The aim here is to find the strain along [0001] under uniaxial stress at which the density of CsSbP2O8 (P-3) reaches 3.952 g/cm³, within 0.004 g/cm³. This is done with calculations using PBEsol in VASP 6.6.1. It should be kept in mind that runs are possible only at -1.6, -0.8, 0, +0.8 and +1.6 %.

Starting at -1.6 %, the calculated value is 3.973 g/cm³. Because stretching a crystal usually lowers its density, and the value at this point is too high, it makes sense to move to 0 %. This run gave 3.931 g/cm³.

A linear estimate from the last two runs gives about -0.80 %. The next run is therefore made at -0.8 %, the nearest available setting, and gives 3.952 g/cm³. With this value inside the tolerance, the search is finished.